At which share of Sr replaced by Ba does the lattice parameter a of SrAl2 (cubic Laves) reach 8.35 Å, to within 0.01 Å? Calculations with PET-OMat-S in UPET answer the question. The available runs cover 0, 6.25, 12.5 and 25 % and nothing in between.

The first run, at 12.5 %, gives 8.32 Å. The result lies below the target, and one run cannot tell whether to raise or lower the setting. A second run at 6.25 % probes this and gives 8.30 Å. Treating the change between the last two runs as linear, we expect the target near 21.9 %. The run at 25 %, the nearest available, gives 8.35 Å. With the target reached within the tolerance, no further runs are needed. In total the search took three runs.